We determine the biaxial strain in the (001) plane at which the minimum direct gap of CdTe (zinc blende) reaches 0.591 eV, within 0.007 eV, using WC calculations in FLEUR. The calculations start from structures previously relaxed with PBEsol. Calculations are available only at 0, +0.5, +1 and +1.5 %.

We begin at 0 %, which gives 0.614 eV. The first run sat at the edge of the available settings and exceeded the target. The search therefore moved inward to +0.5 %, where the result was 0.579 eV. Between 0 % and +0.5 %, two adjacent settings, the result passes through 0.591 eV without either run falling within the tolerance. The search thus ends without a match. The nearest result, 0.579 eV, belongs to +0.5 %, and interpolation places the target at about +0.33 %.